# Which pressure gives HgS (zinc blende) the wanted density

At which pressure does the density of HgS (zinc blende) reach 7.45 g/cm³, within 0.01 g/cm³? We answer this with r2SCAN calculations in the unnamed plane-wave code. The available runs cover -2, -1, 0, 0.3, 0.7, 1.5, 3, 5 and 7.5 GPa and no other settings.

A first run at 0 GPa yields 7.42 g/cm³. The value so far is too low. Since pressure raises the density, the next run moves to 0.3 GPa. It gives 7.45 g/cm³. The result is close enough to 7.45 g/cm³, and no further runs are needed.